Finding the biaxial strain in the (110) plane at which C (diamond) has the required volume per atom

At which biaxial strain in the (110) plane does the volume per atom of C (diamond) reach 5.634 Å³, within 0.030 Å³? This is answered with PET-OMat-S+D3(BJ) calculations in UPET 0.3.1. Calculations can be carried out only at the following settings: -3, -1.5, 0, +1.5 and +3 %.

Starting at +3 %, the result is 5.958 Å³.

At this stage the value is too high. Given that stretching a crystal usually gives it more volume, +1.5 % is the setting to try next, and it gives 5.793 Å³.

Using a straight line through the last two runs, the estimate is about +0.1 %. The nearest setting, 0 %, yields 5.634 Å³.

After three runs, the search ends at 0 %, where the result of 5.634 Å³ meets the target of 5.634 Å³.